Using PBE in VASP, we calculate the mean nearest-neighbour distance of one candidate after another from 11 crystals that contain mercury until one comes within 0.04 Å of 2.66 Å.

The candidates, with their known mean atomic mass, are listed in the following table.

\begin{tabular}{lrr}
\hline
candidate & structure & mean atomic mass (u) \\
\hline
Cd4Hg4TeSe4S3 & Imm2 & 112.0 \\
Zn2CdHgSe4 & P3m1 & 95.0 \\
TiHgSbN & P3m1 & 96.1 \\
Cd5HgS6 & Cm & 79.6 \\
Hg5SeS4 & Immm & 121.0 \\
CdHgAsI & R3m & 128.7 \\
ZnHgO2 & Cmmm & 74.5 \\
ZnHgF4 & I4\_1/amd & 57.0 \\
LiHgSn & P6\_3/mmc & 108.7 \\
Hg3Bi2 & P-3m1 & 203.9 \\
Li2HgSi2O6 & R-3 & 33.3 \\
\hline
\end{tabular}

For crystals that contain mercury, previous results indicate that the mean nearest-neighbour distance is mostly larger where the mean atomic mass is higher. The search makes use of this when choosing the next crystal. Starting with Cd5HgS6, we obtain a mean nearest-neighbour distance of 2.57 Å. The result is below the target. We therefore move to a higher mean atomic mass and take Zn2CdHgSe4 (95.0 u), which gives 2.54 Å. This goes against the rule of thumb: Zn2CdHgSe4 lies further from the target than before. Mean atomic mass is therefore not all that matters, and we carry on. Since the value falls short of the target, the next candidate should have a higher mean atomic mass. This is Cd4Hg4TeSe4S3, at 112.0 u, which yields 2.63 Å. The result fits the target, so this is the crystal in question. In all, three runs were made.